**The strain normal to the plane of Au (fcc) as a function of biaxial strain in the (111) plane**

The task is to find the biaxial strain in the (111) plane that brings the strain normal to the plane of Au (fcc) to 1.83 % within 0.20 %. To this end, calculations were performed with EAM in LAMMPS. The available settings are limited to -1.5, -0.75, +0.75 and +1.5 %, and calculations at intermediate values are not possible.

The initial run was made at +1.5 % and produced -1.79 %. The value obtained so far is too low. Since a crystal that is stretched in a plane usually gets thinner across it, the next run was made at +0.75 %, which gives -0.90 %. A linear estimate from the last two results places the target at about -1.55 %. The run was made at -1.5 %, the closest setting available, and yielded 1.84 %. The result is within the tolerance, so no further runs are required.